# Finding the pressure that gives HfO2 (P4_2/nmc) the wanted change in volume per atom

The question was at which pressure the change in volume per atom of HfO2 (P4_2/nmc) reached -4.675 %, within 0.300 %. I answered it with calculations using PBE in VASP. The calculations could only be run at 5, 10, 15 and 20 GPa.

The starting point was 20 GPa, and the run there gave -8.537 %. The result from the first run, made at an end setting, was too low. Because no setting existed past that end, the search could only continue in one direction, and 15 GPa gave -6.806 %. The last two runs, joined by a straight line, pointed to about 8.8 GPa. The closest setting I could use was 10 GPa, and it gave -4.854 %. Since that was close enough to -4.675 %, no further runs were needed.